## Finding the right mean nearest-neighbour distance among crystals of four elements

To find which of 9 crystals of four elements reached a mean nearest-neighbour distance of 1.996 Å, within 0.020 Å, candidates were calculated singly with PBE in VASP 6.6.1.

The mean atomic mass was already known for every candidate, as the table below lists.

```
candidate	mean atomic mass (u)
Sc2TaNbO8 (Cmmm)	41.0
Ga2In2Sb3As (Pmm2)	101.2
BaMgBr2F2 (Cm)	59.9
ScAgPBr (R3m)	65.9
Zn2CdAsP (P4mm)	69.8
LiAl2FeNi2 (Pm)	39.0
AlGaIn2N4 (P3m1)	47.8
ZrHfAsC (P4/mmm)	89.2
Na2TaNbSe6 (R3)	79.4
```

The choice of candidates drew on a pattern seen earlier in crystals of four elements: where the mean atomic mass was higher, the mean nearest-neighbour distance was mostly larger as well.

ZrHfAsC was calculated first. Its mean nearest-neighbour distance came to 2.553 Å. The value was too high, pointing to a lower mean atomic mass. The next candidate, Sc2TaNbO8 with 41.0 u, gave 2.009 Å. With that result, the search had found its crystal after two runs.